**Finding a crystal with a wanted mean nearest-neighbour distance among crystals of four elements**

The task is to pick from 9 crystals of four elements the one whose mean nearest-neighbour distance is 2.4806 Å, to within 0.0200 Å. Each candidate in turn is calculated with PBEsol, using VASP. As a guide, here is the known mean atomic mass of every candidate.

| candidate | mean atomic mass (u) |
|---|---|
| CoPdSbAs (Pmm2) | 90.51 |
| Nb2WCN2 (P3m1) | 68.28 |
| Bi4TeSeO4 (Cmmm) | 110.65 |
| ScGa2InSe6 (R3) | 77.30 |
| Na3Ag3I2O2 (P-4m2) | 67.84 |
| ZrHf2MoO8 (P-42m) | 56.01 |
| LiNbZnO4 (P4_122) | 32.75 |
| Al3Ga3Bi2N4 (Cm) | 63.68 |
| Pd3Pt2Ge2Sn3 (P3m1) | 121.08 |

In crystals of four elements, a higher mean atomic mass tends to come with a larger mean nearest-neighbour distance. Earlier results show this, and it steers the next pick. The first calculation, for Nb2WCN2, gives a mean nearest-neighbour distance of 2.1886 Å. This lies below the target. We move to a higher mean atomic mass and pick CoPdSbAs (90.51 u). It gives 2.4777 Å. This crystal fits. No further candidate is needed.